Let's find the share of Pb replaced by Cd at which the density of PbTe (rock salt) hits 7.64 g/cm³, within 0.05 g/cm³. We use VASP with PBEsol for each run. Keep in mind that runs are possible only at 0, 25, 50, 75 and 100 %, and at no other setting.

We begin at 0 %, which gives 8.31 g/cm³. Starting at the edge of the available settings gave a value above what we want. Nothing lies past that edge, so the search can only continue inward, with 50 %. That run gives 7.89 g/cm³. From the last two runs, a linear estimate says about 80 %. We go to 75 %, as close as we can get, and the result is 7.66 g/cm³. Close enough, so no further runs are needed.

To keep track, this is the full list of runs, in the order they were done.

<table>
<tr><th>share replaced (%)</th><th>density (g/cm³)</th></tr>
<tr><td>0</td><td>8.31</td></tr>
<tr><td>50</td><td>7.89</td></tr>
<tr><td>75</td><td>7.66</td></tr>
</table>